Calculations with PBEsol in GPAW were used to determine at which strain along [010] under uniaxial stress the minimum direct gap of Ta2O5 (Cmmm) came to 2.81 eV, within 0.01 eV. Runs were possible at 0, +0.8, +1.6 and +2.4 % and at no intermediate or further settings.

A first run was made at 0 % and gave 2.72 eV.
Since the first run was at the limit of the range and gave too low a value, every remaining candidate lay on one side of it. The following run used +0.8 % and returned 2.75 eV.
A straight line through the last two runs reached the target at about +2.40 %. The nearest available setting was +2.4 %, which gave 2.81 eV.
That value was close enough to 2.81 eV, and no further runs were made. In total the search took three runs.

The complete sequence of runs is summarised in the table that follows.

```json
[
  {"strain (%)": 0, "minimum direct gap (eV)": 2.72},
  {"strain (%)": 0.8, "minimum direct gap (eV)": 2.75},
  {"strain (%)": 2.4, "minimum direct gap (eV)": 2.81}
]
```